Candidates for a given band gap among crystals of space group P1

Among 10 crystals of space group P1, a crystal with a band gap of 5.0 eV, within 0.1 eV, is sought. Candidates are calculated one after the other with PBE in GPAW. All calculations were performed on structures previously relaxed with PBEsol. The following table gives the mean atomic mass, already known, for each candidate.

| candidate | mean atomic mass (u) |
|---|---|
| AlGaIn2S6 | 52 |
| SiGeC2O8 | 21 |
| Al4GaInN6 | 31 |
| Mg2Zn4CdSnO8 | 42 |
| Si10Ge5Pb | 53 |
| AlGaIn2Te6 | 109 |
| Pd4TeSeS6 | 69 |
| K4Se3S3 | 49 |
| AlGaIn2Se6 | 80 |
| ZnBe2Cd3Te6 | 99 |

The selection is guided by a trend seen in earlier results for crystals of space group P1: where the mean atomic mass is higher, the band gap is mostly smaller.

1. A first calculation was made for Al4GaInN6, giving 2.7 eV.
2. The value is too low. The search moves to a lower mean atomic mass. For SiGeC2O8, with 21 u, the result is 4.9 eV.

This is the crystal that was looked for, and no further candidates are examined. In total, two runs were required.